**Biaxial strain in the (0001) plane required for a target maximum zone-centre phonon frequency without LO shift in Cd2SeS (P3m1)**

We want to find the biaxial strain in the (0001) plane that brings the maximum zone-centre phonon frequency without LO shift of Cd2SeS (P3m1) to 258.5 cm⁻¹, within 0.4 cm⁻¹. The maximum zone-centre phonon frequency without LO shift is calculated with PBE+D4, using CP2K 2026.2. Runs are possible at 0, +0.75, +1.5 and +2.25 % and at no other setting.

The search begins at 0 %. The result is 261.5 cm⁻¹. The starting setting sat at the edge of what is available, and the value it produced is too high. That leaves only settings on one side. Running +1.5 % next gives 256.2 cm⁻¹. A linear estimate from the last two runs puts the target at about +0.85 %. We run the nearest available setting, +0.75 %, and get 258.6 cm⁻¹. This is within the tolerance, so the search ends here after three runs.

For reference, all runs are collected in the following table in the order they were made.

\begin{tabular}{lr}
\hline
strain (\%) & max. phonon at Γ, no LO shift (cm⁻¹) \\
\hline
0 & 261.5 \\
1.5 & 256.2 \\
0.75 & 258.6 \\
\hline
\end{tabular}